Here the question is which of 15 silver-doped crystals reaches a change in volume per atom of −0.92 % within 0.10 %, answered by calculating one candidate at a time with PET-OMat-S in UPET.

Listed below is the distance to the site's neighbours for each candidate, as known from earlier calculations.

| candidate | crystal structure | defect | mean distance to neighbours (Å) |
|---|---|---|---|
| ZnCd2HgSe4 | Cm | Ag-doped, cell of 32 atoms | 2.667 |
| ZnCd3Se2S2 | P3m1 | Ag-doped, cell of 32 atoms | 2.634 |
| AuPd | R-3m | Ag-doped, cell of 32 atoms | 2.859 |
| Ta3Au | Pm-3n | Ag-doped, cell of 32 atoms | 2.925 |
| TiTa2NbC4 | R3m | Ag-doped, cell of 32 atoms | 2.323 |
| ZnCuS2 | P3m1 | Ag-doped, +2% biaxial strain in the (0001) plane, cell of 36 atoms | 2.485 |
| LiZn3CdPt3 | P-4m2 | Ag-doped, cell of 32 atoms | 2.797 |
| CoCuSi4 | R-3m | Ag-doped, cell of 24 atoms | 2.534 |
| KMgF3 | cubic perovskite | Ag-doped, cell of 35 atoms | 2.848 |
| In2FeS4 | spinel | Ag-doped, cell of 28 atoms | 2.516 |
| Cu2ZnSnSe4 | I-42m | Ag-doped, cell of 32 atoms | 2.612 |
| SrMg2Sb2 | P-3m1 | Ag-doped, cell of 30 atoms | 2.933 |
| Pt4Si3Ge | Pm | Ag-doped, cell of 32 atoms | 2.746 |
| Al5Cd2 | I4/mmm | Ag-doped, cell of 35 atoms | 3.005 |
| In2Si2O7 | C2/m | Ag-doped, cell of 33 atoms | 2.280 |

Since, for silver-doped crystals, a larger distance to the site's neighbours has mostly been found together with a smaller change in volume per atom, this trend served as a guide for the choice.

To begin, Ag-doped SrMg2Sb2 is taken, giving a change in volume per atom of −0.51 %.

The value lies above the target. The search therefore moves to Ag-doped Al5Cd2, whose distance to the site's neighbours of 3.005 Å is larger, and obtains −0.97 %.

Because this result lies within the tolerance, this crystal is the one sought, identified after two runs.